We looked for the biaxial strain in its plane at which the ionisation energy of CdI2 (single layer) comes to 6.95 eV, give or take 0.03 eV. All runs were done with HSE06@PBE in GPAW. The structures used here come from an earlier relaxation with PBEsol. Keep in mind that results exist only at -3, -1.5, 0, +1.5 and +3 %.

We start at 0 %, which gives 6.84 eV. The target is higher than that, but one point isn't enough to know which way to go. A run at +3 % gives 7.05 eV. Drawing a straight line through the last two results puts the target near +1.6 %. The nearest setting we can use is +1.5 %, with a result of 6.95 eV. This lands within the tolerance around the target of 6.95 eV, so no further runs are needed.